The band gap of AgInTe2 (I-42d) depends on the share of In replaced by Al. Using r2SCAN in GPAW, we search for the setting that brings it to 1.302 eV, within 0.060 eV. Only the settings 0, 25, 50, 75 and 100 % can be used in the calculations.

The first run, at 100 %, gives 1.684 eV. An initial value above the target, obtained at the limit of the range, left settings on only one side to try. Next was 50 %: 1.055 eV. According to a straight line through the last two points, the target lies at roughly 70 %. At 75 %, the nearest available setting, the value is 1.284 eV. The result falls within the tolerance, and the search stops after three runs.